### Searching crystals of space group Cm that contain sulfur for a given band gap

The aim is to find, among 13 crystals of space group Cm that contain sulfur, a crystal whose band gap is 0.519 eV, to within 0.030 eV. Candidates are calculated one after the other using LDA in GPAW 26.7.0. The structures used here come from an earlier relaxation with r2SCAN+rVV10. For every candidate, the mean atomic mass is known in advance. Here it is:

\begin{tabular}{lr}
\hline
candidate & mean atomic mass (u) \\
\hline
ZrSn2Se3S3 & 73.53 \\
NbWS4 & 67.50 \\
Mo2Te3S & 101.13 \\
Ge4Se3S & 69.94 \\
Mo4Te5SeS2 & 97.07 \\
Mg2CdGeS4 & 45.24 \\
CdPbS2 & 95.93 \\
Mo4Te5S3 & 93.17 \\
HfSn2Se3S3 & 83.22 \\
GeSn2Se3S3 & 71.46 \\
Mo4Te4Se3S & 96.93 \\
W2Te3S & 130.42 \\
Mo4Te5Se2S & 100.98 \\
\hline
\end{tabular}

Earlier results for crystals of space group Cm that contain sulfur show that those with a higher mean atomic mass mostly have a larger band gap, which helps guide the choice.

A first calculation for HfSn2Se3S3 yields a band gap of 0.251 eV. That is below the target. Next comes Mo2Te3S, with a higher mean atomic mass of 101.13 u, and it gives 0.610 eV. Drawing a straight line through the two latest results, the target should lie near a mean atomic mass of 96.59 u. The closest remaining candidate is Mo4Te4Se3S (96.93 u), which yields 0.517 eV. This is the crystal that was being looked for, so the search ends here.